In this protocol the biaxial strain in the (0001) plane is varied until the mean nearest-neighbour distance of SiC (R3m), calculated with PBE in VASP 6.6.1, matches 1.9028 Å within 0.0005 Å. Runs are available at -0.8, 0, +0.8 and +1.6 % and at no other setting.

We begin at 0 %, where the calculation yields 1.8948 Å. As the current result is too low and stretching a crystal usually moves its atoms apart, the search continues on the side this indicates, with +1.6 %. That run gives 1.9030 Å. This lies within the tolerance around the target of 1.9028 Å, so the search ends here after two runs. An interpolation between the calculated points indicates that the value would equal 1.9028 Å at roughly +1.561 %.